For ScInO3 (P6_3/mmc), the pressure giving a density of 5.17 g/cm³, with a tolerance of 0.01 g/cm³, was searched for. The calculations were carried out at the PET-OMat-S level using UPET. Only the settings 0, 1.5, 3, 4.5 and 6 GPa can be used for the runs.

At 1.5 GPa, a value of 5.22 g/cm³ was obtained in the first run. A value that is too high has been obtained up to this point. Since pressure raises the density, the setting 0 GPa is selected next, and the result is 5.17 g/cm³. The target of 5.17 g/cm³ is thus met within the tolerance, and the search is ended after two runs.